AlSb (R-3m): finding the pressure that gives the wanted density

The task is to find the pressure that brings the density of AlSb (R-3m) to 5.558 g/cm³, within 0.030 g/cm³. Calculations with PBEsol in VASP 6.6.1 answer it. We restrict the search to 0, 2, 4 and 8 GPa, since the setup allows runs at these settings only.

The first run, at 8 GPa, gives 6.132 g/cm³. The current value is too high, and pressure raises the density. The next run therefore uses 4 GPa and returns 5.864 g/cm³.

Drawing a straight line through the last two results, we expect the target at about −0.6 GPa. The closest setting we can use is 0 GPa, which gives 5.545 g/cm³. This falls within the tolerance, which completes the search in three runs.